# Which of the crystals of space group R-3m has the wanted effective electron mass?

I have 11 crystals of space group R-3m to choose from and want one with an effective electron mass of 0.15 mₑ, within 0.02 mₑ. The effective electron mass is calculated with WC in SIESTA 5.4.2, candidate by candidate.

I start from the band gap of each candidate, known from earlier calculations:

| candidate | band gap (eV) |
|---|---|
| RbBiO2 | 0.8 |
| Ba2MgB2O6 | 4.8 |
| K4LiF5 | 6.2 |
| LiBiO2 | 1.1 |
| CuScO2 | 2.3 |
| NaLaSe2 | 2.1 |
| LiCoO2 | 0.9 |
| Na4HgSb2 | 0.7 |
| LiSbSe2 | 0.5 |
| KBiO2 | 0.9 |
| NaBiO2 | 0.9 |

Among crystals of space group R-3m, a larger band gap mostly goes with a larger effective electron mass, as earlier results show. This tells me which candidate to try.

The first candidate is NaLaSe2. Its effective electron mass comes out as 0.54 mₑ. Too high, so the next candidate should have a smaller band gap. I pick LiSbSe2, with 0.5 eV, which gives 0.16 mₑ. This is the crystal I was looking for, so the search ends here.